Calculations with rev-vdW-DF2 in VASP were used to locate the biaxial strain in the (001) plane at which the band gap of TaAlO4 (C2/c) came to 3.248 eV, within 0.010 eV. Structural relaxation had been performed beforehand with PBEsol. Only the settings 0, +0.75, +1.5 and +2.25 % were available for the calculations.

At +1.5 %, the initial run resulted in 3.378 eV. The result exceeded the target. Since one run could not indicate the direction, a further run followed at +0.75 %, which gave 3.304 eV. Drawing a straight line through the last two points gave an estimate of about +0.18 %. The nearest available setting was 0 %, which gave 3.247 eV. This met the target of 3.248 eV within the tolerance, completing the search after three runs.